Problem: which of 9 crystals that contain sulfur has a Debye temperature of 279 K, within 4 K? The Debye temperature is calculated with SevenNet-l3i5+D3(BJ) in SevenNet 0.13.0, one candidate at a time.

For each candidate, the mean atomic mass is already available:

```
candidate             mean atomic mass (u)
HfS2 (Pa-3)                          80.87
Mg5Zn3TeSeS6 (Cm)                    44.79
MgCd2HgS4 (Cm)                       72.24
Ti2SN2 (Cmc2_1)                      31.16
Cs2CdS2O6 (R-3m)                     48.94
Mg3Zn2CdSe3S3 (P31m)                 54.10
Mg7ZnTeSeS6 (Cm)                     39.65
Be3Cd3Se5S (P3m1)                    65.93
HgS (P6_3mc)                        116.33
```

The choice is guided by earlier results for crystals that contain sulfur: in these, a higher mean atomic mass mostly comes with a lower Debye temperature. The first candidate is Be3Cd3Se5S. Its Debye temperature comes out at 193 K. To raise the result, Ti2SN2 is taken next, with a lower mean atomic mass of 31.16 u. It gives 301 K. A straight line through the last two results puts the target at a mean atomic mass of about 38.24 u. Of the remaining candidates, Mg7ZnTeSeS6 comes nearest (39.65 u). It gives 281 K. This is the crystal that was looked for. The search took three runs.